Calculations with PBE in GPAW are used to find the biaxial strain in the (0001) plane that brings the mean nearest-neighbour distance of AlGaPN (P3m1) to 2.093 Å, within 0.001 Å. Calculations can be done at -2, -1, 0, +1 and +2 % and at no other setting.

Starting at 0 %, the result is 2.100 Å. It is known that stretching a crystal usually moves its atoms apart. With the current value too high, the search continues at −2 %, which yields 2.087 Å. A straight line through the two latest results crosses the target near −1.1 %. The closest available setting is −1 %, and it yields 2.093 Å. This is within the tolerance, and the search ends.